Target for this series: a basal-plane lattice thermal conductivity at 300 K of 70.4 W/(m K) for SiO2 (rutile), within 0.9 W/(m K), by adjusting the pressure. Calculations are done with PET-MAD-S 1.6 in UPET 0.3.1. Only the settings 0, 2.5, 5 and 7.5 GPa were available for the calculations.

A first calculation was made at 0 GPa. It gave 58.7 W/(m K). Because the first run was made at the extreme setting and its result was too low, the search can proceed in one direction only. The run at 5 GPa followed and gave 70.5 W/(m K). This result falls within the accepted tolerance around the target of 70.4 W/(m K). No further setting was tested.